Problem: at which strain along [001] under uniaxial stress does the mean nearest-neighbour distance of ZnCdO2 (P4/mmm) reach 2.2460 Å, to within 0.0007 Å? We answer this with PBEsol calculations in SIESTA 5.4.2. Keep in mind that calculations are available only at 0, +1.2, +2.4 and +3.6 %, so the answer has to be one of these settings.

Starting at 0 %, we find 2.2542 Å.

Result of the first run, at an extreme setting: too high. Settings on one side are therefore excluded, and +2.4 % is run next. It gives 2.2462 Å. That is close enough to the target of 2.2460 Å, and the search ends after two runs.